Tuning the strain normal to the plane of Sc2AlIn3N6 (P1) through the biaxial strain in the (010) plane

Calculations with CHGNet 0.3.0 in the chgnet package locate the biaxial strain in the (010) plane at which the strain normal to the plane of Sc2AlIn3N6 (P1) comes to -0.8 %, accepting a deviation of 0.2 %. We compute this quantity only at -1.5, -0.75, +0.75 and +1.5 %.

At +1.5 %, the calculation yields -1.8 %. With the current value too low, we turn to -0.75 %, because a crystal that is stretched in a plane usually gets thinner across it. This run yields 0.9 %. From a linear estimate, the target lies at about +0.67 %. The nearest setting we can use is +0.75 %, and it yields -0.9 %. This run satisfies the tolerance and completes the search.

We summarize all of these runs below, in the order in which they were made.

| strain (%) | normal strain (%) |
|---|---|
| 1.5 | -1.8 |
| -0.75 | 0.9 |
| 0.75 | -0.9 |